Locating the pressure that sets the lattice parameter c of HfMoSe5 (I4mm)

Calculations with PET-OMat-S in UPET 0.3.1 were used to find the pressure at which HfMoSe5 (I4mm) has a lattice parameter c of 10.9742 Å, within 0.0600 Å. The calculations are limited to 0, 1, 2 and 3 GPa.

The initial run at 0 GPa resulted in 12.2681 Å. So far the result is too high. It is known that pressure usually shortens the lattice parameters. The search therefore moves to 1 GPa. There the value is 11.9761 Å. The direction was right, but the step too small. We therefore continued to 2 GPa and obtained 11.5939 Å. The last two runs define a straight line that meets the target at roughly 3.6 GPa. The nearest setting we could use was 3 GPa, and it gave 10.9882 Å. This lies within the tolerance of the target value. No further runs are needed.